Tuning Ge (diamond) to a chosen density by varying the share of Ge replaced by Si

This search asks which share of Ge replaced by Si gives Ge (diamond) a density of 2.287 g/cm³, within 0.100 g/cm³. The calculations are done with PBE in VASP. Runs can be done at 0, 12.5, 50, 75 and 100 %, but not at any setting in between or beyond.

Our starting point is 12.5 %, which gives 4.775 g/cm³. That is too high, and one run does not show which way to go, so a second run is made at 0 %. It gives 5.056 g/cm³. Going this way did not help, so we try the other side at 75 % and get 3.080 g/cm³. That moved in the right direction without getting there, so we go on to 100 % and get 2.281 g/cm³. This lies within the tolerance, and we stop here after four runs.